Which of 13 crystals that contain silicon comes to a density of 2.641 g/cm³, within 0.300 g/cm³, is found by calculating the candidates one after another with PBE+D3(BJ) in VASP 6.6.1. Each candidate comes with a known mean atomic mass, as listed here.

| candidate | structure | mean atomic mass (u) |
|---|---|---|
| SrSi | Cmcm | 58 |
| SrCdSiS4 | Ama2 | 51 |
| HfSiO4 | I4_1/amd | 45 |
| CoSi | P2_13 | 44 |
| SiC | wurtzite | 20 |
| CaSi2Se4 | P4/mmm | 59 |
| ZnSiP2 | I-42d | 39 |
| Ni3Si | Cu3Au type | 51 |
| Ni2Si | P6_3/mmc | 48 |
| WSi2 | I4/mmm | 80 |
| MoSi2 | P6_222 | 51 |
| SiO2 | P3_121 | 20 |
| GaReSi | P4/nmm | 95 |

The choice of candidates is guided by what earlier results show for crystals that contain silicon: a higher mean atomic mass usually comes with a higher density.

We start with SrSi. Its density is 3.598 g/cm³.

Too high, so we move to a lower mean atomic mass. The choice is SrCdSiS4, whose mean atomic mass is 51 u, and its result is 3.618 g/cm³.

Contrary to what the mean atomic mass suggested, SrCdSiS4 takes the result further from the target. The rule of thumb has its limits, and we carry on. To bring the value down toward the target, we take HfSiO4, with a lower mean atomic mass of 45 u. Its result is 6.934 g/cm³.

The result for HfSiO4 moved away from the target, against the rule of thumb, so the mean atomic mass is not all that counts. The search goes on. To bring the value down toward the target, we take SiO2, with a lower mean atomic mass of 20 u. Its result is 2.644 g/cm³.

That result lies within the tolerance, which makes this crystal the one being sought. The search ends after four runs.